Tuning the density of CsCdF3 (cubic perovskite) by biaxial strain in the (001) plane

We searched for the biaxial strain in the (001) plane that brings the density of CsCdF3 (cubic perovskite) to 5.252 g/cm³ within 0.010 g/cm³, calculating each setting with PET-OMat-S in UPET. Calculations are available only at -1, 0, +1 and +2 %, so the answer is limited to these settings.

The first run, at 0 %, gives 5.290 g/cm³. Given that stretching a crystal usually lowers its density, a value that is too high points toward +1 %, and the run there gave 5.222 g/cm³. The neighbouring settings 0 % and +1 % bracket the target of 5.252 g/cm³, but both results fall outside the tolerance, and the search stops without a match. The nearest result is 5.222 g/cm³ at +1 %. Joining the two results by a straight line gives about +0.6 % for the target.